# Screening crystals of space group Amm2 for a specified volume per atom

This entry documents a search among 9 crystals of space group Amm2 for a volume per atom of 12.642 Å³ (tolerance 0.400 Å³), evaluating candidates individually with rev-vdW-DF2 in CP2K. Listed below is the mean atomic mass of each candidate, which is known beforehand.

```
candidate    mean atomic mass (u)
GaB3Sb4                      73.6
Si4GeC3                      27.6
Ru2BrCl5                     57.4
Ti3Nb2VN6                    38.7
BaTiO3                       46.6
VIn2PO8                      36.6
Ta2Ru3MoSi3                  93.9
Cd2SeS                       84.0
KLaRu2O6                     47.6
```

Earlier results for crystals of space group Amm2 show that those with a higher mean atomic mass mostly have a larger volume per atom. This guides the choice of the next candidate. The first candidate is Cd2SeS, with a volume per atom of 23.802 Å³. As the result exceeds the target, the next candidate should have a lower mean atomic mass. VIn2PO8, with 36.6 u, yields 13.116 Å³. The value is above the target. Next comes a crystal with a lower mean atomic mass: Si4GeC3, at 27.6 u. Its result is 12.832 Å³. This value lies within the tolerance, which identifies the crystal sought. The search stops after three runs.